**In search of the right strain along a shortest lattice vector under uniaxial stress: the film height of TiSn2Se6 (single layer)**

Calculations with PBE, performed in GPAW 26.7.0, are used to locate the strain along a shortest lattice vector under uniaxial stress at which TiSn2Se6 (single layer) has a film height of 3.194 Å, within 0.005 Å. Within this study, a crystal can be computed at -3, -1.5, 0, +1.5 and +3 % only.

The search begins at 0 %, where the result is 3.245 Å. The result is too high. To learn which way the value moves, a second calculation is made at -1.5 %, which returns 3.265 Å. The two latest results, joined by a straight line, suggest about +3.8 %. At +3 %, the closest available value, the calculation gives 3.181 Å. With the target enclosed by the runs at 0 % and +3 %, the search continues at +1.5 % and obtains 3.196 Å. This meets the target within the tolerance, and four runs were needed in all. An interpolation between the calculated points places the exact value of 3.194 Å near +1.70 %.